The question here is at which share of In replaced by Ga the lattice parameter a of In (I4/mmm) reaches 3.076 Å, within 0.020 Å. Calculations with PBEsol in the unnamed code answer it. One thing to be aware of is that the setting cannot be varied freely. Runs are possible at 0, 37.5, 50, 87.5 and 100 % and at no other values.

Starting at 100 %, the value is 2.824 Å. Starting at an extreme setting has a useful consequence here: the value was too low, so every remaining candidate lies on the same side. The next run used 50 % and returned 3.022 Å. From the last two runs, a linear estimate gives about 36 %. Taking the nearest available setting, 37.5 %, the result is 3.073 Å. This is close enough to the target of 3.076 Å, and the search ends after three runs.

So you can follow the steps, I have put all the runs in a table in the order they were made.

| share replaced (%) | a (Å) |
|---|---|
| 100 | 2.824 |
| 50 | 3.022 |
| 37.5 | 3.073 |